Which of 15 crystals that contain tin has a formation energy of 0.09 eV/atom, within 0.02 eV/atom? The formation energy is calculated with PET-MAD-S 1.6 in UPET, one candidate at a time.

The following table lists the volume per atom of the candidates. All values come from earlier calculations.

```
candidate        structure  volume per atom (Å³)
Cd3Sn2PbS6              Pm                  22.9
InAuPdSn              P3m1                  21.2
Be2SiSnSbAs3            P1                  21.9
CuAg2Sn               Pmm2                  17.3
Ga3Au2Ir2Sn3            Pm                  19.6
Sn2Sb2Te5              P-1                  34.3
CuAu2Sn3             P-3m1                  21.5
NaSn3           Cu3Au type                  26.1
GeSnSb2Te5              Cm                  33.0
HgSnN2                 R3m                  16.3
In2Sn         antifluorite                  31.0
Cu2AgSn               P3m1                  15.8
Ga2Ag9Sn             P-3m1                  17.7
SnPbTeS                R3m                  29.8
AgAuPdSn2             P3m1                  20.8
```

The choice follows a trend seen in earlier results for crystals that contain tin. Those with a larger volume per atom mostly have a lower formation energy.

The search begins with AgAuPdSn2, which gives a formation energy of −0.10 eV/atom.

This lies below the target. We therefore try HgSnN2, whose volume per atom is smaller, at 16.3 Å³. Its result is 0.65 eV/atom.

By a straight line through the last two results, the target needs a volume per atom of about 19.7 Å³. We pick Ga3Au2Ir2Sn3, whose volume per atom of 19.6 Å³ is closest. It gives −0.18 eV/atom.

A linear estimate from the last two results points to a volume per atom near 18.5 Å³. The closest remaining candidate is Ga2Ag9Sn (17.7 Å³). Its result is 0.04 eV/atom.

The last two results define a straight line. It meets the target at a volume per atom of about 17.3 Å³. CuAg2Sn, at 17.3 Å³, is nearest among those left. It yields 0.09 eV/atom.

The crystal matches the target within the tolerance. The search ends.